The aim is to identify which of 11 films that contain germanium has an ionisation energy of 9.8 eV, within 0.2 eV. The ionisation energy is calculated for one candidate at a time, using HSE06@PBE in GPAW. The geometries were taken from an earlier relaxation carried out with PBEsol. Earlier calculations provide the band gap for every candidate, as summarised in the following table.

```
candidate         crystal structure                               film  band gap (eV)
GeSe(11-20)                     R3m                              9.8 Å          0.861
Ge3Sn2Te3S2(010)                 Cm                              4.1 Å          1.407
MgZnGe3O8(100)                    –            10 Å, Zn at the surface          5.013
Si5Ge(11-20)                   P3m1                    7.7 Å, H-capped          1.846
Si2Ge2Br(010)                     –  13 Å, H-capped, Br at the surface          0.883
SiGe(11-20)                wurtzite                    3.9 Å, H-capped          3.683
ZrGeO4(010)                    Cmmm                              6.7 Å          3.690
Zn2GeO4(110)                  I-42d                             10.1 Å          3.465
GeO2(0001)                   P3_221                             15.2 Å          5.368
Si2Ge(11-20)                   P3m1                    5.9 Å, H-capped          2.157
GeC(10-10)                 wurtzite                   14.0 Å, H-capped          3.434
```

In earlier results for films that contain germanium, those with a larger band gap have mostly shown a higher ionisation energy. The search makes use of this relation when selecting candidates. For Si2Ge2Br(010), the first crystal considered, the calculation gives 5.5 eV. Since the result falls short of the target, the next candidate should have a larger band gap. ZrGeO4(010), at 3.690 eV, is selected and yields 8.8 eV. A linear estimate from the two most recent results puts the target near a band gap of 4.541 eV. The nearest remaining candidate is MgZnGe3O8(100) (5.013 eV), which yields 8.3 eV. For MgZnGe3O8(100), the value departs from the target rather than approaching it. This indicates that other factors besides the band gap play a role. The search goes on. As the result is too low, a candidate with a larger band gap is taken next. For GeO2(0001) (5.368 eV), the calculation gives 9.8 eV. This is the crystal that was sought, and the search concludes here.